Among 12 crystals of three elements, one with a volume per atom of 10.25 Å³ to within 0.80 Å³ was sought. Candidates were calculated one at a time with PBEsol in VASP. Each candidate's mean atomic mass, known before the search, is shown below.

\begin{tabular}{lrr}
\hline
candidate & structure & mean atomic mass (u) \\
\hline
KAg4Br & I4/mcm & 91.7 \\
ScHO2 & P6\_3/mmc & 19.5 \\
Y2AlN3 & Cmc2\_1 & 41.1 \\
KCaCl3 & cubic perovskite & 37.1 \\
SrRu4Sb12 & Im-3 & 114.9 \\
NaTi2N3 & P-3m1 & 26.8 \\
Nb2BiN & R-3m & 102.2 \\
Bi2S2O & P4/nmm & 99.6 \\
CaSiH6 & P1 & 9.3 \\
LiBiSe2 & R-3m & 93.5 \\
SrHfO3 & cubic perovskite & 62.8 \\
AgHgF3 & cubic perovskite & 73.1 \\
\hline
\end{tabular}

Among crystals of three elements, a higher mean atomic mass has mostly gone with a larger volume per atom in earlier results, and the choice of candidates follows this trend. Calculation starts with AgHgF3, which gives 17.67 Å³. As the value is above the target, KCaCl3 is chosen next for its lower mean atomic mass of 37.1 u, and it gives 30.04 Å³. Against the expectation from the mean atomic mass, KCaCl3 moves the result away from the target, showing that other factors matter as well. As the value is above the target, CaSiH6 is chosen next for its lower mean atomic mass of 9.3 u, and it gives 9.17 Å³. A linear estimate from the last two results places the target near a mean atomic mass of 10.7 u, so ScHO2, at 19.5 u the closest among those left, is calculated next. It yields 9.95 Å³. This matches 10.25 Å³ within the tolerance, and the search ends with this crystal.